**Locating the target minimum direct gap in a screen of crystals of space group P-3m1**

Using WC in FLEUR MaX-R8.1, we calculate the minimum direct gap of 11 crystals of space group P-3m1 one by one until one reaches 3.2 eV within 0.1 eV. Structures come from an earlier relaxation with PBE.

The mean atomic mass is available for all candidates:

```
candidate  mean atomic mass (u)
Na3I2Cl                    59.7
LaScO3                     46.4
Sc2GaN3                    33.6
ScAl2InO6                  31.0
SrMg2P2                    39.6
KAg3O2                     65.8
ScAl2GaO6                  26.5
RbAg3O2                    73.5
BaMg2Sb2                   85.9
Sc2GaInO6                  37.0
SrMg2Bi2                  110.8
```

The choice is guided by earlier results for crystals of space group P-3m1: there, a higher mean atomic mass mostly means a smaller minimum direct gap.

We start with Sc2GaN3. Its minimum direct gap comes out as 2.0 eV. Since the value is too low, we pick ScAl2GaO6, whose mean atomic mass is lower at 26.5 u. The result is 3.1 eV. This is the crystal that was looked for, and the search ends.